Using PBE in VASP, runs on La5YO9 (R3) are made at several values of biaxial strain in the (0001) plane until the minimum direct gap comes to 3.78 eV, within 0.01 eV. Only the settings 0, +1.2, +2.4 and +3.6 % were available for the calculations.

The series began at 0 %, with a result of 4.03 eV. Because the first run was made at the extreme setting and its result was too high, the search can proceed in one direction only. The run at +1.2 % followed and gave 3.97 eV. The change was in the right direction but insufficient, so the setting was moved further, to +3.6 %. It gave 3.78 eV. This result falls within the accepted tolerance around the target of 3.78 eV. No further setting was tested.